The question is this. At which biaxial strain in the (100) plane does the mean nearest-neighbour distance of NbWSeS3 (C2/m) reach 2.4346 Å, within 0.0008 Å? Calculations with PBE+D3(BJ) in VASP will answer it. The choice of setting is limited. A run can be made at -1.5, -0.75, 0, +0.75 and +1.5 % only.

The search starts at 0 %, which gives 2.4414 Å. So far the result is too high. It is known that stretching a crystal usually moves its atoms apart. The search therefore moves to -0.75 %. The value there is 2.4379 Å.

A linear estimate from the last two results points to about -1.46 %. We take the closest setting, -1.5 %, and obtain 2.4341 Å. The target of 2.4346 Å is thus met. The search required three runs.